At which biaxial strain in the (0001) plane does the in-plane stress of Mn2Te3 (R-3c) come to −0.679 GPa, within 0.100 GPa? We answer this with PBEsol runs in VASP. The setup allows runs at -1.6, -0.8, +0.8 and +1.6 % and at no other settings.

First run at +1.6 %: 1.139 GPa. The value so far is too high. Since more stretching needs more tensile stress, the next run moves to +0.8 %, which gives 0.596 GPa. A straight line through the last two runs reaches the target at about −1.08 %. The nearest available setting is −0.8 %, and it gives −0.615 GPa. This is within the tolerance, so the search stops here.